# Selection by mean nearest-neighbour distance from crystals of space group Fm-3m

The search covers 10 crystals of space group Fm-3m. Mean nearest-neighbour distance is calculated successively with r2SCAN in GPAW until a value within 0.0300 Å of 2.2415 Å is found.

The candidates and their known mean atomic mass:

| candidate | mean atomic mass (u) |
|---|---|
| Cs2WBr6 | 103.2 |
| K2SnF6 | 34.5 |
| Cs2AgBiBr6 | 106.2 |
| Cu3Bi | 99.9 |
| Ba2LuNbO6 | 63.9 |
| LiPd7 | 94.0 |
| Rb2InAgF6 | 50.8 |
| Ba2TaBiO6 | 76.1 |
| YF3 | 36.5 |
| Cs2RbBiCl6 | 77.3 |

For crystals of space group Fm-3m, earlier results indicate that the mean nearest-neighbour distance is mostly larger where the mean atomic mass is higher. Candidates are selected accordingly.

Cs2WBr6 is calculated first. Result: 2.8211 Å. The result exceeds the target. The next choice, Ba2LuNbO6, has a lower mean atomic mass of 63.9 u and gives 2.2096 Å. Below target. A candidate with a higher mean atomic mass is taken: Ba2TaBiO6, mean atomic mass = 76.1 u, giving 2.2337 Å. This crystal fits the search, which ends after three runs.